Our aim is a lattice parameter a of 5.85 Å for BeTe (zinc blende), within 0.04 Å. The setting to vary is the share of Be replaced by Mg, and each run is a PBEsol calculation in VASP. Runs can be done at 0, 25, 75 and 100 %, but not at any setting in between or beyond.

We start at 100 % and get 6.44 Å. Starting at one end of the range gave a value above what we want. From here the search can only go one way, so we try 25 %. The result is 5.83 Å. That meets the target of 5.85 Å. The search is complete after two runs.